Which of 10 crystals that contain magnesium has a band gap of 4.60 eV, within 0.20 eV? I calculate the band gap candidate by candidate with revPBE in FLEUR. The crystal structures were relaxed beforehand with PBE.

I use the known mean atomic mass of each candidate, given in this table:

```
candidate	mean atomic mass (u)
MgVPCl (P4/mmm)	35.42
BaMg2P2 (P-3m1)	49.58
MgCd2O3 (P-3m1)	49.52
LaMgAlAu (F-43m)	96.79
MgO (rock salt)	20.15
BaMg2Bi2 (P-3m1)	120.78
CaMgF4 (I4_1md)	23.40
MgVPI (P4/mmm)	58.28
Mg3Sn (Cmmm)	47.91
Mg3ZnO4 (P4/mmm)	25.29
```

Earlier results for crystals that contain magnesium show that those with a higher mean atomic mass mostly have a smaller band gap. I use this to guide the choice of the next candidate.

My first calculation is for MgVPI. It gives 0.00 eV. The last value is too low. I continue with MgO, whose mean atomic mass of 20.15 u is lower, and get 4.59 eV. This is the crystal sought. The search is complete.